## Finding the share of In replaced by Al for a target bulk modulus in InP (zinc blende)

The task is to find the share of In replaced by Al that gives InP (zinc blende) a bulk modulus of 65.2 GPa. The result may differ from the target by 1.0 GPa. Each run uses PBE+D4 in VASP 6.6.1. We can run calculations at the following settings only: 0, 25, 50, 75 and 100 %.

We begin with a run at 25 %. This gives 71.0 GPa.
The result is above the target. A single run gives no direction. So a second run follows at 75 %, and it gives 83.0 GPa.
By a linear estimate, the target lies at about 1 %. We take the nearest available setting, 0 %. The result is 65.5 GPa.
That meets the target of 65.2 GPa. No further runs are needed.